The band gap of 12 sheets that contain indium is calculated one candidate after another with PBEsol in GPAW 26.7.0, until one is within 0.1 eV of 0.6 eV.

Earlier calculations provide the mean nearest-neighbour distance for all candidates, as listed below.

```
candidate         mean nearest-neighbour distance (Å)
Al4In2Te3Se3                                   2.5444
BaIn2Te4                                       3.0406
In2Se5                                         2.5765
In4Se3S                                        2.5913
Ga5In3Se8                                      2.4901
In6Te2Se3S                                     2.6321
Ga2In2SeS3                                     2.4512
Al5Ga4In3Te2Se10                               2.4946
Al3Ga2InTeSe5                                  2.4798
GaIn2Se4                                       2.5701
GaIn2Bi3Te3Se6                                 2.8068
GaIn5Te2Se3S                                   2.5730
```

The choice was guided by earlier results for sheets that contain indium, in which a larger mean nearest-neighbour distance mostly comes with a smaller band gap.

The first candidate is GaIn5Te2Se3S, with a band gap of 1.7 eV. Because the result is too high, GaIn2Bi3Te3Se6 is calculated next, as its mean nearest-neighbour distance of 2.8068 Å is larger. It gives 0.7 eV. The result for GaIn2Bi3Te3Se6, 0.7 eV, meets the target of 0.6 eV. In total two runs were needed.